At which thickness of a film with (100) faces does Al2CuAgTe4 (I-42m) have a minimum direct gap of 0.882 eV, within 0.020 eV? To be answered by PBEsol+D3(BJ) calculations in GPAW. Relaxation was done separately, with HSE06. Runs are available only at 6.1, 9.1, 12.1 and 15.2 Å.

Initial setting 12.1 Å, result 0.676 eV. Low by more than the tolerance. Second point at 9.1 Å: 0.725 eV. Continue further, to 6.1 Å: 0.870 eV. The result is close enough to 0.882 eV. Search ends.